### Finding the strain along [0001] under uniaxial stress that gives AlB2AsP2 (P3m1) its wanted band gap

The task: find the strain along [0001] under uniaxial stress that gives AlB2AsP2 (P3m1) a band gap of 2.067 eV, within 0.020 eV. We use PBE0 in VASP 6.6.1. PBE provides the relaxed crystal structures that these calculations start from. Only the settings -1.2, 0, +1.2 and +2.4 % are available for a run, and the search stays within them.

A first run at 0 % returns 1.981 eV. This is too low, and a single run does not show which way to go. A second run at -1.2 % gives 2.071 eV.

The search ends here, since the result matches 2.067 eV within the tolerance. Exactly 2.067 eV would correspond to about -1.15 %, interpolating between the runs.